In search of the right share of Sb replaced by As: the formation energy of AlGa2InSb4 (Cm)

The aim here is to find the share of Sb replaced by As at which AlGa2InSb4 (Cm) attains a formation energy of −0.156 eV/atom, to within 0.007 eV/atom. The answer comes from calculations with PBE, run in the unnamed plane-wave code. Calculations are available only at the following settings: 0, 25, 50, 75 and 100 %.

The first run, at 100 %, gives −0.341 eV/atom.

Since the first run already used an extreme setting and its result came out too low, there was no choice about the direction of the next step. That step was 75 %, with a result of −0.286 eV/atom.

A straight line through the last two runs reaches the target at about 16 %. The nearest available setting is 25 %, which gives −0.159 eV/atom.

That is close enough to the target of −0.156 eV/atom, so the search stops after three runs.

For reference, all of the runs discussed so far are collected in the following table, in the sequence in which they were made.

\begin{tabular}{lr}
\hline
share replaced (\%) & formation energy (eV/atom) \\
\hline
100 & -0.341 \\
75 & -0.286 \\
25 & -0.159 \\
\hline
\end{tabular}